Finding the pressure that gives ScAlN2 (P-4m2) a chosen mean nearest-neighbour distance

Our question is at what pressure the mean nearest-neighbour distance of ScAlN2 (P-4m2) reaches 1.9554 Å, allowing a tolerance of 0.0008 Å. To answer it, we run calculations with SCAN in GPAW 26.7.0. Only 0, 1.5, 3 and 4.5 GPa are available as settings for the runs, and any answer must be chosen from among them.

At 0 GPa, the starting point of the search, the result is 1.9666 Å.

With a value that is too high, we can use what physics tells us to pick the next setting. In this case pressure usually brings the atoms closer together, which points toward 3 GPa, and that setting gives 1.9554 Å. That result is close enough to the target, 1.9554 Å, and the search ends after two runs.